At which strain along [0001] under uniaxial stress does MgZn3O4 (P3m1) attain a volume per atom of 11.67 Å³, to within 0.01 Å³? This was determined from PET-MAD-S 1.6 calculations performed with UPET 0.3.1. Calculations are available only at the following settings: -3, -2, -1 and 0 %.

We began at -2 %, which yields 11.71 Å³.

It is known that stretching a crystal usually gives it more volume. As the value so far was too high, the search moved to -3 %, where the result was 11.67 Å³.

The tolerance is thus satisfied, and the search terminates after two runs.